The search covers 9 crystals that contain carbon, with the goal of a cohesive energy of 4.5 eV/atom within 0.1 eV/atom. One candidate at a time is calculated with Hartree-Fock, run in VASP. Structural relaxation was carried out in advance with HSE06, and the values were calculated for those structures. Each candidate's mean atomic mass, which is already available, is given in the table below.

```
candidate	structure	mean atomic mass (u)
HgCN2	R-3m	60
GeSnC2	P-4m2	54
ZnCN2	R-3m	26
MgZnC2N4	P2/m	21
AgCSN	R3m	41
CdCN2	R-3m	38
SiC	wurtzite	20
Si6GeC5	P31m	25
AgTeCN	R3m	65
```

Among crystals that contain carbon, a higher mean atomic mass has mostly gone together with a lower cohesive energy in earlier results, and the search uses this as a guide. The first candidate is AgCSN, and its cohesive energy comes out as 2.5 eV/atom. To raise the value toward the target, we move to a lower mean atomic mass with MgZnC2N4, whose mean atomic mass is 21 u. Its result is 3.0 eV/atom. Since the last result is too low, SiC is chosen next for its lower mean atomic mass of 20 u. The calculation gives 4.5 eV/atom. This crystal meets the requirement, and the search is complete after three runs.